A maximum zone-centre phonon frequency without LO shift of 488.18 cm⁻¹, within 10.00 cm⁻¹, is to be found among 9 crystals that contain arsenic. Calculations with PBE+D4 in CP2K 2026.2 are carried out for one candidate at a time.

From earlier calculations, the volume per atom is known for each of the candidates. The table below gives these values.

| candidate | volume per atom (Å³) |
|---|---|
| InAs (zinc blende) | 28.86 |
| Al2AsP (R3m) | 21.50 |
| Al3InSb2As2 (Amm2) | 27.31 |
| Al2AsP (P3m1) | 21.52 |
| AlBAs2 (P-6m2) | 21.33 |
| GaIn2As3 (I-4m2) | 26.76 |
| In2SbAs (P3m1) | 32.03 |
| In3AsP2 (I-4m2) | 26.74 |
| Al3SbAs2 (I-4m2) | 24.83 |

For crystals that contain arsenic, a larger volume per atom has mostly been found to go with a lower maximum zone-centre phonon frequency without LO shift in earlier results, and the choice of the next candidate is guided accordingly. The first candidate is AlBAs2, for which a maximum zone-centre phonon frequency without LO shift of 565.53 cm⁻¹ is obtained. To lower the result, a crystal with a larger volume per atom is required, and Al3SbAs2, with 24.83 Å³, is selected. It gives 372.10 cm⁻¹. If the last two results are joined by a straight line, the target corresponds to a volume per atom of about 22.73 Å³. Among the remaining crystals, Al2AsP (P3m1), at 21.52 Å³, lies nearest. It yields 423.24 cm⁻¹. To raise the result, a crystal with a smaller volume per atom is required, and Al2AsP (R3m), with 21.50 Å³, is selected. It gives 425.49 cm⁻¹. For a target of 488.18 cm⁻¹, the results and the rule of the search point to a volume per atom between 21.33 Å³ and 21.50 Å³. None of the candidates not yet computed has a volume per atom in this range, and the search was therefore concluded after four runs. The closest result was that of Al2AsP (R3m), at 425.49 cm⁻¹.